Tuning the minimum direct gap of CdCl2 (R-3m) by biaxial strain in the (0001) plane

The goal is a minimum direct gap of 3.25 eV for CdCl2 (R-3m), within 0.02 eV. The setting varied is the biaxial strain in the (0001) plane. Calculations use PBE+D3(BJ) in VASP. Runs are possible only at the following settings: 0, +1, +2 and +3 %.

The starting setting is 0 %. The calculated value there is 3.62 eV. With +2 %, the second run gives 3.38 eV. It is chosen because the first run, made at the end of the range, gave a value that is too high. Only one side of the range was left to search.

A linear estimate from the last two runs puts the target near +3.1 %. The closest setting that can be used is +3 %. It gives 3.26 eV. The result is close enough to the target. The search finishes after three runs.